The question considered here is which share of In replaced by Ga brings the shear modulus of InAs (zinc blende) to 23 GPa, to within 1 GPa. It is answered by calculations in UPET with PET-MAD-S 1.6. Runs were possible at 0, 25, 50, 75 and 100 % only, and the discussion below is confined to these settings.

Beginning at 75 %, the first run returns 36 GPa. The value lies above the target. To establish the direction of the dependence, the calculation is repeated at 50 %, where the result is 32 GPa.

Proceeding in the same direction, as the last step was insufficient, the next run at 25 % yields 29 GPa. Although the change went the right way, it fell short of the target, so the setting is advanced to 0 %. The result there is 23 GPa. With this result, the target of 23 GPa is met within the tolerance, and the search concludes after four runs.

The runs described above are collected in the table below, in the order in which they were carried out.

| share replaced (%) | shear modulus (GPa) |
|---|---|
| 75 | 36 |
| 50 | 32 |
| 25 | 29 |
| 0 | 23 |